This section determines the thickness of a film with (110) faces at which the band gap of NaAlAsI (Fmmm) equals 0.644 eV to within 0.003 eV, using PBE calculations in VASP 6.6.1. Runs can be performed at 5.9, 8.8, 11.7 and 14.7 Å and at no other settings.

Starting at 14.7 Å, the calculation returns 0.590 eV. The search began at an extreme of the available settings. The value obtained there was too low, which leaves only settings on one side. Of these, 11.7 Å is taken next and gives 0.645 eV. With this result inside the tolerance, the search ends.